The share of S replaced by Te at which Zn4Be2Se3S3 (Cm) reaches a target maximum zone-centre vibration frequency

Using PET-OMat-S in UPET 0.3.1, we look for the share of S replaced by Te at which the maximum zone-centre vibration frequency of Zn4Be2Se3S3 (Cm) comes to 529.4 cm⁻¹, with a tolerance of 4.0 cm⁻¹. Our runs are limited to the settings 0, 33.3, 66.7 and 100 %.

The first run, at 100 %, gives 459.2 cm⁻¹. I start at one end of the range, and the result falls short. This leaves settings on one side only. With 66.7 %, the value becomes 473.1 cm⁻¹. The direction is right but the step is too small. At 33.3 %, further along, the result is 515.0 cm⁻¹. We are moving the right way but have not yet reached the target, so we continue to 0 % and obtain 531.9 cm⁻¹. The result falls within the tolerance, so no further run is needed. By interpolation between the runs, the value of exactly 529.4 cm⁻¹ corresponds to about 4.9 %.